# Choosing the biaxial strain in the (001) plane for a wanted mean nearest-neighbour distance of PdPtSiGe (Pm)

Question: at which biaxial strain in the (001) plane does the mean nearest-neighbour distance of PdPtSiGe (Pm) reach 2.440 Å, within 0.001 Å? Calculations with PBEsol in VASP 6.6.1 answer it. The only available settings are -2, -1, 0, +1 and +2 %.

First run at −2 %: 2.435 Å. Because stretching a crystal usually moves its atoms apart, a value that is too low points to 0 % as the next setting. It gives 2.445 Å.

From the last two runs, a straight line points to about −1.0 %. Running at the nearest setting, −1 %, gives 2.440 Å. The result is within tolerance, which ends the search after three runs.